The aim of this search is to find the share of Ge replaced by Si at which the mean nearest-neighbour distance of NiPd2PtGe4 (Pm) reaches 2.3740 Å, within 0.0030 Å. Each run is a PBEsol calculation in Quantum ESPRESSO. Only the settings 0, 25, 50, 75 and 100 % can be computed.

A first run is made at 0 %. It gives 2.4392 Å. Because the first run was made at an extreme setting and came out too high, every remaining choice lies on one side of it. The workflow therefore moves to 50 %, and this run returns 2.4069 Å.

The direction was right, and the next run goes further along it, to 100 %. The result there is 2.3724 Å. This result is within the tolerance, so the search ends here. From an interpolation between the calculated runs, the value of exactly 2.3740 Å corresponds to about 97.7 %.